# Search among crystals of four elements by maximum zone-centre phonon frequency without LO shift

Which of 16 crystals of four elements has a maximum zone-centre phonon frequency without LO shift of 321.83 cm⁻¹, within 20.00 cm⁻¹? The maximum zone-centre phonon frequency without LO shift is calculated for one candidate at a time with PET-OMAD-S in UPET 0.3.1. Earlier calculations give the following values of mean nearest-neighbour distance for the candidates.

| candidate | mean nearest-neighbour distance (Å) |
|---|---|
| Hf2Ru3MoSi3 (Amm2) | 2.5068 |
| Li3GaPbTe4 (P-43m) | 2.7695 |
| In7Cu2Ag2Au (P2) | 2.7757 |
| CdSnPbSe3 (I4mm) | 2.8053 |
| Ga3In3Sb5N (Cm) | 2.4643 |
| Sr2Zn4InTl (R-3m) | 3.0384 |
| RbBa2PCl2 (P-6m2) | 3.2071 |
| GaAgSnS4 (I-4) | 2.3387 |
| AlGaPN (Pmc2_1) | 2.0473 |
| Ta3W2Si2C3 (R3m) | 2.2550 |
| LaY3Pt4Bi4 (Cm) | 2.8593 |
| In2BAsP2 (Imm2) | 2.1878 |
| NbWSi2Ge2 (Amm2) | 2.6596 |
| Pt2Ir2Si3Ge (Pm) | 2.4144 |
| Zn3TlAs2P (P-6m2) | 2.4852 |
| YAlGa2N4 (I-4m2) | 2.0316 |

For crystals of four elements, earlier results point to a trend: a larger mean nearest-neighbour distance mostly comes with a lower maximum zone-centre phonon frequency without LO shift. The choice of candidates follows it.

A first calculation, for GaAgSnS4, yields a maximum zone-centre phonon frequency without LO shift of 343.86 cm⁻¹. Too high. Moving to a larger mean nearest-neighbour distance, the next choice is Pt2Ir2Si3Ge (2.4144 Å), which yields 415.31 cm⁻¹. The result for Pt2Ir2Si3Ge moved away from the target, against the rule of thumb, so the mean nearest-neighbour distance is not all that counts. The search continues. Since the result is too high, the next candidate has a larger mean nearest-neighbour distance. NbWSi2Ge2, with 2.6596 Å, gives 327.21 cm⁻¹. With this crystal found, the search is complete after three runs.